Search among films with (110) faces that contain oxygen for a given minimum direct gap

This section looks among 9 films with (110) faces that contain oxygen for one whose minimum direct gap lies within 0.060 eV of 4.527 eV. Each candidate was calculated in turn with PBE in GPAW.

Earlier calculations provide the following values of the mean nearest-neighbour distance for the candidates.

```
candidate      crystal structure    film  mean nearest-neighbour distance (Å)
CdO(110)             zinc blende  10.9 Å                                2.169
SnSiO4(110)               C222_1  10.5 Å                                1.709
MgCdO2(110)               P4/mmm   9.2 Å                                2.193
Mg2As2O7(110)               C2/m   5.2 Å                                1.772
HfSiO4(110)                F-43m   5.9 Å                                1.702
Al2O3(110)                  C2/m   8.6 Å                                1.779
TiO2(110)               I4_1/amd   4.0 Å                                1.838
HfSnO4(110)               I4_1md   4.8 Å                                1.993
NbNO(110)                 I4_1md   7.0 Å                                1.873
```

The choice was guided by earlier results for films with (110) faces that contain oxygen, in which a larger mean nearest-neighbour distance mostly came with a smaller minimum direct gap.

I began with Al2O3(110), which gave 3.234 eV. To bring the value up, I chose HfSiO4(110), whose mean nearest-neighbour distance is smaller at 1.702 Å. Its result was 4.529 eV. Its value matches the target of 4.527 eV within the tolerance, so this is the crystal I was looking for.